At which pressure does the lattice parameter a of ZrP (rock salt) reach 5.2207 Å, within 0.0060 Å? Answered by PBEsol calculations in GPAW. The settings are limited to 0, 2.5, 5 and 7.5 GPa.

First run at 7.5 GPa: 5.1513 Å. The value is too low. Since pressure usually shortens the lattice parameters, the next setting is 2.5 GPa, which gives 5.2028 Å. A straight line through the last two runs reaches the target near 0.8 GPa. The nearest available setting is 0 GPa, which gives 5.2311 Å. No setting meets the target. The target of 5.2207 Å lies between the results for 0 GPa and 2.5 GPa, but neither is within tolerance. Closest is 0 GPa, with 5.2311 Å. A straight line between the two results reaches the target at about 0.9 GPa.